Finding a crystal of the desired mean nearest-neighbour distance among crystals that contain zinc

Among 12 crystals that contain zinc, one was sought whose mean nearest-neighbour distance came to 1.75 Å, to within 0.03 Å. The candidates were calculated one by one with LDA, using CP2K. The values of the mean atomic mass, known in advance for each candidate, are collected below.

\begin{tabular}{lrr}
\hline
candidate & structure & mean atomic mass (u) \\
\hline
V2ZnO6 & C2/m & 29.3 \\
Zn6CdTe4Se3 & R3m & 89.4 \\
ZnAlGaO4 & Imma & 32.3 \\
Zn3SnTe4 & P4/mmm & 103.2 \\
ZnSnAs2 & I-42d & 83.5 \\
ZnCd3Te4 & Cm & 114.1 \\
Ca3ZnO4 & R-3m & 31.2 \\
ZnSnAs2 & P-4m2 & 83.5 \\
ZnHg3TeSe2S & Pm & 123.1 \\
Zn2GeTe3 & P3m1 & 97.7 \\
MgZnNi & Imma & 49.5 \\
Zn2TeSe & Pmn2\_1 & 84.3 \\
\hline
\end{tabular}

Earlier results for crystals that contain zinc had shown that those with a higher mean atomic mass mostly had a larger mean nearest-neighbour distance, and this guided the choice.

For Ca3ZnO4, the first candidate, the mean nearest-neighbour distance was 2.28 Å. As the value was above the target, V2ZnO6 was calculated next, having a lower mean atomic mass, 29.3 u. It gave 1.74 Å. With this, the crystal in question had been found, and the search concluded.